Searching crystals that contain carbon for a target minimum optical phonon frequency

The aim is to find, among 12 crystals that contain carbon, one with a minimum optical phonon frequency of 163.2 cm⁻¹ to within 5.0 cm⁻¹. I compute the minimum optical phonon frequency for one candidate at a time using PBE+D3 in CP2K 2026.2. The volume per atom of each candidate is known from earlier calculations and is listed in the table below.

\begin{tabular}{lrr}
\hline
candidate & structure & volume per atom (Å³) \\
\hline
GeSn3C2 & Imm2 & 20.217 \\
SiSnC2 & R3m & 13.892 \\
ZnAlC & half-Heusler & 12.171 \\
SiSn3C4 & P-43m & 14.740 \\
GeSiC2 & R3m & 11.774 \\
GePbCS & P3m1 & 20.829 \\
Sn6C5 & C2/m & 15.769 \\
SiSnC2 & P6\_3mc & 13.314 \\
GePbC2 & P-4m2 & 15.029 \\
ZnSnSeC & I2\_12\_12\_1 & 19.725 \\
GePb3C2 & Imm2 & 22.921 \\
RbC8 & P6/mmm & 13.700 \\
\hline
\end{tabular}

Since earlier results for crystals that contain carbon mostly pair a larger volume per atom with a lower minimum optical phonon frequency, I use the volume per atom to pick which candidate to try. A first calculation for SiSn3C4 yields 142.2 cm⁻¹. Too low. A crystal with a smaller volume per atom comes next, namely SiSnC2 (P6_3mc) at 13.314 Å³, which gives 85.2 cm⁻¹. SiSnC2 (P6_3mc) does not follow the rule of thumb, indicating that factors other than the volume per atom also count. With the result below the target, I move to GeSiC2, whose volume per atom of 11.774 Å³ is smaller. The calculation gives 171.8 cm⁻¹. From a linear estimate based on the last two results, I expect the target near a volume per atom of 11.927 Å³. The nearest remaining candidate is ZnAlC, at 12.171 Å³, which yields 162.2 cm⁻¹. ZnAlC reaches the target with 162.2 cm⁻¹, after four runs in total.